### Finding a crystal with a given transverse speed of sound among crystals with the rock-salt structure that contain selenium

We look for a crystal with a transverse speed of sound of 2.305 km/s, within 0.030 km/s, among 9 crystals with the rock-salt structure that contain selenium. Each candidate is calculated separately with PBE, using GPAW.

Earlier calculations provide the volume per atom for every candidate. These values are collected in the following table.

| candidate | volume per atom (Å³) |
|---|---|
| ScSe | 20.442 |
| MgSe | 20.844 |
| CdSe | 23.494 |
| SnSe | 27.644 |
| PbSe | 29.960 |
| YSe | 23.930 |
| GeSe | 22.583 |
| LaSe | 28.440 |
| SrSe | 31.262 |

In earlier results for crystals with the rock-salt structure that contain selenium, candidates with a larger volume per atom have mostly had a lower transverse speed of sound. This is used here to narrow the choice.

Starting with ScSe, we obtain 2.809 km/s. Since the last result is too high, YSe is chosen next for its larger volume per atom of 23.930 Å³. The calculation gives 2.295 km/s. Its result matches the target of 2.305 km/s within the tolerance, so the search stops after two runs with this crystal.